### Finding the biaxial strain in the (11-20) plane that gives Nb4V2C3N3 (P3m1) a target volume per atom

This section searches for the biaxial strain in the (11-20) plane at which Nb4V2C3N3 (P3m1) has a volume per atom of 10.35 Å³, within 0.02 Å³. The runs use PBEsol in the unnamed plane-wave code. Results are available for 0, +1, +2 and +3 %, and nowhere in between.

The search opens with a run at +3 %, which gives 10.47 Å³. So far the result is too high, and stretching a crystal usually gives it more volume. This points to +2 % as the next setting. It gives 10.35 Å³. This is within the tolerance, so the search ends here.